Crystals that contain zinc: identification of a crystal with a specified Young's modulus

Calculations with MACE-MPA-0 in MACE 0.3.16 were performed for one candidate at a time, to identify which of 14 crystals that contain zinc has a Young's modulus of 224.8 GPa within 6.0 GPa.

The table below lists the volume per atom of each candidate as known from earlier calculations.

```
candidate,structure,volume per atom (Å³)
Mg5ZnS6,Cmmm,17.6
ZnCdCu2O4,Pm,13.1
ZnSiBiSb,I2_12_12_1,29.7
ZrZn2SiO6,R3,10.5
ZnIn4CdO8,F-43m,13.9
Zn2HgS3,P3m1,22.3
ZnS,rock salt,16.5
Zn6CuO7,R3m,12.4
ZnPt5Si,P4/mmm,15.4
Zn2AlCuTe4,I-42m,29.1
MgZnCd2Te3Se,P1,32.5
ZnCdGe2O4,Cm,16.1
Sr3CaZn2N4,Amm2,18.7
Zn5BeO6,P31m,11.4
```

For crystals that contain zinc, earlier results indicate that the Young's modulus tends to be lower when the volume per atom is larger. This was used to select the next candidate. The search starts with ZnPt5Si, which gives 177.0 GPa. The value lies below the target. ZrZn2SiO6, whose volume per atom is smaller at 10.5 Å³, was calculated next and gives 228.6 GPa. The result matches the target of 224.8 GPa within the tolerance, so this is the crystal sought.